Target volume per atom for Zr3CN2 (Immm): a scan over strain along [001] under uniaxial stress

We seek the strain along [001] under uniaxial stress for which the volume per atom of Zr3CN2 (Immm) equals 12.263 Å³ within 0.010 Å³. The calculations are done with PBEsol using VASP. Calculations could be carried out at -2, -1, 0, +1 and +2 % and at no other settings.

We begin at 0 %. The result is 12.130 Å³. The result so far is too low. It is known that stretching a crystal usually gives it more volume. The next run therefore uses +1 %. It gives 12.195 Å³. A linear estimate from the last two points puts the target near +2.0 %. We run at +2 %, the closest setting available. The result is 12.260 Å³. The tolerance is met, and the search stops after three runs.

The runs described above are summarised here in the order in which they were performed.

| strain (%) | volume per atom (Å³) |
|---|---|
| 0 | 12.130 |
| 1 | 12.195 |
| 2 | 12.260 |